### Selecting from crystals of space group Pmc2_1 by maximum instantaneous d-shell moment

The question is which of 8 crystals of space group Pmc2_1 reaches a maximum instantaneous d-shell moment of 1.0 μB, with a tolerance of 0.1 μB. Candidates are calculated individually with PBEsol+DMFT in w2dynamics. Geometries come from a prior relaxation with r2SCAN. The DMFT results are for the paramagnetic state at 600 K. The maximum lasting d-shell moment of each candidate is known from earlier calculations and is listed below.

| candidate | max. lasting moment of a d shell (μB) |
|---|---|
| Ti2SiGe | 0.047 |
| Al4RuOs | 0.095 |
| CoNiSi2 | 0.099 |
| TiTaSi2 | 0.097 |
| NiIrSi2 | 0.024 |
| CoPtSiGe | 0.068 |
| Al4FeOs | 0.485 |
| NiIrGe2 | 0.012 |

In earlier results for crystals of space group Pmc2_1, the maximum lasting d-shell moment and the maximum instantaneous d-shell moment mostly rise together: a larger maximum lasting d-shell moment comes with a larger maximum instantaneous d-shell moment. This is used to select candidates. The search starts with CoNiSi2, which gives 1.3 μB. The result is too high, so the next candidate has a smaller maximum lasting d-shell moment: NiIrGe2, at 0.012 μB. It gives 1.0 μB. With this result the target of 1.0 μB is met, and the search stops after two runs.